# Log: screening crystals of space group Fm-3m that contain oxygen by transverse speed of sound

Question for this entry: which of the 11 crystals of space group Fm-3m that contain oxygen reaches a transverse speed of sound of 4.14 km/s (within 0.07 km/s)? Each candidate gets its own PBEsol calculation in Quantum ESPRESSO. Earlier calculations give the following volumes per atom for the candidates:

\begin{tabular}{lr}
\hline
candidate & volume per atom (Å³) \\
\hline
Sr2MgSO6 & 10.592 \\
Sr6SnPbO2 & 26.581 \\
Sr2NbAlO6 & 11.709 \\
CsRbSb2O6 & 13.723 \\
CaGe2PbO6 & 10.925 \\
Ba2MgTeO6 & 13.412 \\
Ba2ZnWO6 & 13.286 \\
SrTi2PbO6 & 11.926 \\
BaCaNb2O6 & 13.123 \\
KBa2BrO6 & 14.882 \\
Sr2TiSnO6 & 12.578 \\
\hline
\end{tabular}

From what I have seen before for crystals of space group Fm-3m that contain oxygen, the transverse speed of sound tends to fall as the volume per atom rises. I pick candidates on that basis. For Sr2MgSO6, the first candidate, the result is 4.46 km/s. Too high. I moved to Sr2TiSnO6, whose volume per atom is larger (12.578 Å³), and got 4.16 km/s. Close enough to 4.14 km/s. This is the one.